Matching a wanted band gap among crystals that contain gallium

The task is to find, among 9 crystals that contain gallium, one with a band gap of 3.75 eV within 0.10 eV. The band gap is calculated with revPBE in FLEUR MaX-R8.1, candidate by candidate. Structures come from an earlier relaxation with PBE. For guidance, the table gives the mean atomic mass of every candidate, already known.

```
candidate          mean atomic mass (u)
AlGa (P-3m1)                      48.35
YGa2N3 (Cmcm)                     45.06
GaAlSb2 (Pmn2_1)                  85.06
MnGa (P4/mmm)                     62.33
ScAlGaInO6 (R3)                   35.25
GaBSbAs (Pmm2)                    69.30
AlGaO3 (R32)                      28.94
GaP (zinc blende)                 50.35
NbGaC2 (P6_3mc)                   46.66
```

Among crystals that contain gallium, a higher mean atomic mass has mostly gone with a smaller band gap in earlier results, and the choice follows this.

We start with MnGa. Its band gap comes out as 0.00 eV. Too low. We move to a lower mean atomic mass and take AlGaO3 (28.94 u), which gives 3.82 eV. AlGaO3 gives 3.82 eV, which meets the target of 3.75 eV. Total: two runs.